This search varies the biaxial strain in the (0001) plane for ZrBr (R-3m). The target is a Fermi velocity of 1.78 ×10⁵ m/s, give or take 0.02 ×10⁵ m/s. The calculations use PBE+D3(BJ) in VASP. We can run at 0, +0.8, +1.6 and +2.4 %. No other settings are possible.

The search begins with a run at 0 %, which gives 1.94 ×10⁵ m/s. The first run at an extreme setting gave a value that was too high. This leaves settings on one side only. We therefore try +1.6 %. The result is 1.68 ×10⁵ m/s. A straight line through the last two runs reaches the target at about +0.98 %. The nearest available setting is +0.8 %. It gives 1.79 ×10⁵ m/s. The tolerance is met, so the search ends. It took three runs in total.